### Finding the pressure that gives Ga2Cd2O5 (P-3m1) the wanted volume per atom

I want to know at which pressure the volume per atom of Ga2Cd2O5 (P-3m1) comes to 11.571 Å³, within 0.030 Å³. To find out, I run rev-vdW-DF2 calculations in VASP. The settings at which I am able to carry out runs are 0, 2, 4 and 6 GPa.

The first run, at 0 GPa, gives 11.872 Å³. My result is too high at this point. Since pressure lowers the volume per atom, the next setting should be 2 GPa. It gives 11.585 Å³. This is within the tolerance, so the search ends here.